The aim is to find the biaxial strain in the (11-20) plane at which Mg2ZnO3 (P-3m1) attains a strain normal to the plane of −0.514 % (tolerance 0.050 %). Calculations with optB88-vdW in SIESTA are used to answer this. Only the settings -1, -0.5, +0.5 and +1 % are accessible to the calculations.

Starting at −0.5 %, the value obtained is 0.231 %. At this stage the result is too high. It is known that a crystal that is stretched in a plane usually gets thinner across it. The search therefore moves to +1 %, where the value is −0.515 %. The target is thereby reached within the tolerance, which ends the search after a total of two runs.